**The Debye temperature of crystals of space group F222 that contain germanium and the search for a target value**

Here, 10 crystals of space group F222 that contain germanium are candidates. One of them should have a Debye temperature of 591.47 K, within 6.00 K. The candidates are calculated one by one with PET-OMat-S, using UPET.

For each candidate, volume per atom has already been calculated. The results are given in the table.

| candidate | volume per atom (Å³) |
|---|---|
| HfTiSi2Ge2 | 16.213 |
| TiNbGe4 | 16.367 |
| TiTaSi2Ge2 | 15.398 |
| HfSiGe | 17.087 |
| TiWSi2Ge2 | 14.719 |
| VSiGe | 13.810 |
| NbMoSi2Ge2 | 15.100 |
| TiVGe4 | 15.522 |
| VMoSi2Ge2 | 14.223 |
| LaFePdGe2 | 19.061 |

It has been found for crystals of space group F222 that contain germanium that, where the volume per atom is larger, the Debye temperature is mostly lower. This guides the search.

First, NbMoSi2Ge2 is calculated. The result is 512.96 K. The result is too low. A smaller volume per atom is therefore sought. VSiGe is chosen (13.810 Å³), and it gives 590.40 K. This is the crystal that was looked for, and the search ends.